Screening crystals of space group Cmmm by net spin moment per atom

Which of these 8 crystals of space group Cmmm has a net spin moment per atom of 1.006 μB, within 0.070 μB? We find out by running PBE in SIESTA on one candidate at a time. The table below collects the mean nearest-neighbour distance of each candidate, as earlier calculations give it.

```
candidate   mean nearest-neighbour distance (Å)
Co2NiCu                                  2.4630
HfVO4                                    1.9739
IrMoO4                                   1.9878
Fe2CoPd                                  2.5979
Fe2CoPt                                  2.6205
TiMnO4                                   1.9192
Fe2CoNi                                  2.5134
BaSr2Ru3O9                               2.1490
```

If we look at earlier results for crystals of space group Cmmm, a larger mean nearest-neighbour distance mostly comes with a larger net spin moment per atom. We choose the next candidate with that in mind.

First up is Fe2CoPt. It comes out at 1.901 μB. The result is above the target, so we go for a smaller mean nearest-neighbour distance. With BaSr2Ru3O9, at 2.1490 Å, we get 0.369 μB. Since we're below the target, we try Co2NiCu, with its larger mean nearest-neighbour distance of 2.4630 Å. It gives 1.006 μB. That matches what we want, so this crystal is our answer.